# Finding a crystal with a given density among crystals that contain arsenic

The question here is which of 10 crystals that contain arsenic has a density of 6.221 g/cm³, within 0.100 g/cm³. The density is calculated with SevenNet-l3i5 in SevenNet, one candidate at a time. Each candidate's mean atomic mass is known in advance and appears in the table below.

| candidate | structure | mean atomic mass (u) |
|---|---|---|
| TlAg2AsO4 | I-42m | 69.88 |
| AlIn5As4N2 | Pmm2 | 77.40 |
| GaAlAs2 | Pmc2_1 | 61.64 |
| Ag3AsO4 | P-43n | 57.82 |
| Cd2Ge2Bi2AsP | P1 | 111.74 |
| Al2Ga2InAs5 | I-4m2 | 68.28 |
| Ga5As2P3 | R3m | 59.14 |
| TaAs | zinc blende | 127.94 |
| BaNi2As2 | I4/mmm | 80.91 |
| NaBeAs | P6_3/mmc | 35.64 |

Earlier results for crystals that contain arsenic show that those with a higher mean atomic mass mostly have a higher density. This guides the choice of the next candidate.

The first candidate is Al2Ga2InAs5, whose density comes out at 4.547 g/cm³.

The value lies below the target. The next candidate, Cd2Ge2Bi2AsP, has a higher mean atomic mass of 111.74 u and yields 6.195 g/cm³.

So this is the crystal that was looked for, and no further candidates need to be checked.